**Mean nearest-neighbour distance of YSc2AlN4 (P2/m) as a function of strain along [010] under uniaxial stress**

This record follows a search for the strain along [010] under uniaxial stress that brings the mean nearest-neighbour distance of YSc2AlN4 (P2/m) to 2.17 Å, within 0.01 Å. All runs used PET-OMAD-S in UPET. Calculations are available only at the following settings: -4.5, -3, -1.5 and 0 %.

A first calculation at 0 % yields 2.21 Å. Given that the value is too high and that stretching a crystal usually moves its atoms apart, the appropriate next setting is -1.5 %. It yields 2.19 Å.

From a linear estimate based on the last two runs, the target should lie at about -3.0 %. Running at -3 %, the closest available setting, gives 2.17 Å. This is within the tolerance, so the search stops here.

All runs mentioned above appear in the table below, listed in the order in which they were made.

| strain (%) | mean nearest-neighbour distance (Å) |
|---|---|
| 0 | 2.21 |
| -1.5 | 2.19 |
| -3 | 2.17 |